Among 9 crystals of space group Cmmm, which has a longitudinal speed of sound of 6.795 km/s? We accept a deviation of 0.100 km/s. The longitudinal speed of sound comes from WC calculations in SIESTA, one candidate at a time.

We already know the volumes per atom from earlier calculations. They are:

\begin{tabular}{lr}
\hline
candidate & volume per atom (Å³) \\
\hline
Al3In & 18.77 \\
Na2YTe2F & 27.91 \\
In3Pb & 27.29 \\
Al3Sn & 19.41 \\
LiAg2Br3 & 22.71 \\
Pb4TeSe3 & 30.25 \\
RuWO4 & 10.81 \\
Al3Ga & 16.44 \\
Hg4TeSe3 & 24.40 \\
\hline
\end{tabular}

Earlier results for crystals of space group Cmmm link the two properties: a larger volume per atom usually means a lower longitudinal speed of sound. We use this to choose.

We start with Hg4TeSe3, which gives 3.265 km/s. Since the value is too low, the next candidate has a smaller volume per atom. That is RuWO4, with 10.81 Å³. Its result is 6.914 km/s. The value is too high. Next comes Al3Ga, whose volume per atom is larger, at 16.44 Å³. It gives 5.253 km/s. This search found nothing. The target was 6.795 km/s. Read with the search rule, the results so far put the volume per atom of the wanted crystal between 10.81 Å³ and 16.44 Å³. No remaining candidate has a volume per atom in that range. The nearest result was 6.914 km/s, for RuWO4.